### Determination of the pressure at which CuSiO3 (Pmn2_1) attains a specified lattice parameter b

The aim is a lattice parameter b of 4.3538 Å (tolerance 0.0090 Å) for CuSiO3 (Pmn2_1), to be reached by adjusting the pressure. All runs are carried out with the unnamed code at the r2SCAN+D4 level. Calculations are available only at the settings 0, 0.5, 1, 1.5 and 2 GPa.

The initial run is carried out at 0 GPa and gives 4.4028 Å.

So far the value is too high. It is known that pressure usually shortens the lattice parameters, and the search is therefore moved to 1 GPa, where 4.3128 Å results.

A linear estimate from the last two results places the target near 0.54 GPa. The closest setting available is 0.5 GPa, which yields 4.3578 Å.

With this result inside the tolerance, the search is complete after three runs.